This section determines the share of La replaced by Y at which KLaTe2 (R-3m) attains a band gap of 1.47 eV, with a tolerance of 0.02 eV. All runs use PBEsol in Quantum ESPRESSO. Runs are possible at 0, 33.3, 66.7 and 100 % and at no other setting.

We begin at 100 %. The result is 1.10 eV. With the first run at the edge of the range and its value too low, one side of the range is closed. The next run is at 66.7 %. Its value is 1.24 eV.

The last two runs define a straight line. It meets the target at roughly 12 %, so the next run is at 0 %. The value is 1.48 eV. The tolerance is satisfied. The search therefore ends.